### Matching the volume per atom of GaInSe2 (I4/mcm) to a goal through the biaxial strain in the (100) plane

The question here is at which biaxial strain in the (100) plane the volume per atom of GaInSe2 (I4/mcm) reaches 25.05 Å³, within 0.07 Å³. We answer it with r2SCAN calculations in GPAW. The available settings are limited to -4.5, -3, -1.5 and 0 %.

The first calculation is done at -4.5 %. It comes out at 24.65 Å³. Our current value is too low, and stretching a crystal usually gives it more volume. The search therefore moves to -3 %, which gives 25.06 Å³. The result is close enough to the target, so we are done after two runs.